This section finds the biaxial strain in the (001) plane at which MnSbSe2I (C2/m) has a volume per atom of 28.18 Å³, within 0.08 Å³. The runs use MACE-MPA-0 in MACE. The calculations cover only the settings 0, +1.5, +3 and +4.5 %.

The first run, at +4.5 %, gives 29.87 Å³. So far the value is too high. It is known that stretching a crystal usually gives it more volume. The search therefore moves to +1.5 %, which gives 28.71 Å³. A straight line through the last two runs reaches the target at about +0.1 %. The nearest setting available is 0 %. It gives 28.17 Å³. With this, the target is reached. Three runs were needed in total.